Using SCAN in VASP 6.6.1, we searched among 9 crystals that contain gallium for one whose formation energy is −0.4114 eV/atom, allowing a deviation of 0.0600 eV/atom, and calculated the candidates one by one. Earlier calculations have already given the volume per atom for every candidate, and these values are collected in the following table.

```
candidate    structure  volume per atom (Å³)
Sc3GaN4           R-3m                 10.87
ZrGa3           I4/mmm                 17.04
Sc3Al3Ga2Ru      P-62m                 17.45
Ta2Ga         P6_3/mmc                 16.41
GaInSbAs          P3m1                 28.44
Ga2AsP          Pmn2_1                 21.40
GaInO3             R3m                 12.08
Ga4As3P          P-43m                 22.04
GaInP2            P3m1                 22.82
```

Among crystals that contain gallium, a larger volume per atom has generally gone together with a higher formation energy in earlier results, so the search was steered accordingly.

A first calculation, for GaInSbAs, yielded a formation energy of −0.2329 eV/atom. This is too high, so we turned next to a crystal with a smaller volume per atom, namely GaInP2, whose volume per atom is 22.82 Å³. It gave −0.3464 eV/atom. Drawing a straight line through the two most recent results points to a volume per atom of roughly 19.60 Å³. Among the candidates left, Ga2AsP lies closest, at 21.40 Å³, and its calculation returned −0.3996 eV/atom. The search therefore stopped with this crystal as the one being looked for.